Setting share of W replaced by Nb so that W3MoS8 (Pmm2) has the wanted lattice parameter b

Search over share of W replaced by Nb for W3MoS8 (Pmm2): the lattice parameter b should come to 12.315 Å within 0.030 Å. Calculations: rev-vdW-DF2, VASP. Calculations can be done at 0, 33.3, 66.7 and 100 % only.

Initial setting 0 % gives 12.377 Å.

The first run used a setting at one end of the available range, and its value came out too high. Only settings on one side remain, so the next run uses 33.3 %. It gives 12.207 Å.

Result of the search: no suitable setting. The neighbouring settings 0 % and 33.3 % give results on either side of 12.315 Å, both outside the tolerance. 0 % comes closest, with 12.377 Å. On a straight line between the two results, 12.315 Å is reached at about 12 %.